## Searching crystals of three elements for a chosen mean nearest-neighbour distance

Among 12 crystals of three elements, which has a mean nearest-neighbour distance of 3.1588 Å? We accept a deviation of 0.0400 Å. The mean nearest-neighbour distance comes from PBE calculations in GPAW 26.7.0, one candidate at a time. The mean atomic mass of every candidate is known in advance. It is listed below.

| candidate | structure | mean atomic mass (u) |
|---|---|---|
| NbSi2B | R3m | 39.97 |
| ZnCdO2 | P4/mmm | 52.45 |
| TaNbC2 | Fd-3m | 74.47 |
| In3AsP2 | Imm2 | 80.22 |
| NbAlC2 | P3m1 | 35.98 |
| Hf2Ta3C5 | C2/m | 95.99 |
| BaTiO3 | R3m | 46.64 |
| KHgBr3 | R3c | 95.88 |
| LuIn2Ge | P4/mmm | 119.31 |
| AuHg2Bi | F-43m | 201.78 |
| AgInTe2 | I-42d | 119.47 |
| Al2GaP3 | Cm | 36.10 |

Earlier results on crystals of three elements show mean atomic mass and mean nearest-neighbour distance rising together in most cases. So a higher mean atomic mass points to a larger mean nearest-neighbour distance. The first calculation, for Al2GaP3, gives a mean nearest-neighbour distance of 2.3871 Å. Since the value is too low, the next candidate has a higher mean atomic mass. That is AgInTe2, with 119.47 u. Its result is 2.8156 Å. With a straight line through the last two results, we expect the target near a mean atomic mass of 186.24 u. We take AuHg2Bi (201.78 u) and get 3.1761 Å. The target was 3.1588 Å, and this crystal meets it. We stop after three runs.